We seek a crystal among 14 crystals of space group P-4m2 with an effective electron mass of 0.42 mₑ, within 0.02 mₑ. The effective electron mass is computed for one candidate at a time. The calculations use PBE+D3(BJ) in VASP. The minimum direct gaps below are taken from earlier calculations, one per candidate.

```
candidate	minimum direct gap (eV)
MgHgBr4	2.0
HgIBr	0.9
MgZn2PbTe4	1.4
MgHgI4	1.8
CuAgCl2	0.8
SiGeS4	1.7
CdHgCl4	1.9
MgZnO2	2.0
ZnHgCl4	2.3
ZnCdTe2	0.9
SiPbS4	0.7
MgHgCl4	2.4
MgZn2CdTe4	1.2
GaInP2	1.0
```

Earlier results for crystals of space group P-4m2 show a pattern. Those with a larger minimum direct gap mostly have a larger effective electron mass. This guides the choice.

The first calculation is for MgHgCl4. It yields 0.57 mₑ. This is too high. So a crystal with a smaller minimum direct gap comes next. That is MgHgI4, with a minimum direct gap of 1.8 eV. It gives 0.32 mₑ. The result lies below the target. So we move to a larger minimum direct gap. ZnHgCl4, with 2.3 eV, gives 0.49 mₑ. The result lies above the target. So we move to a smaller minimum direct gap. MgHgBr4, with 2.0 eV, gives 0.42 mₑ. This crystal meets the target of 0.42 mₑ. The search stops here.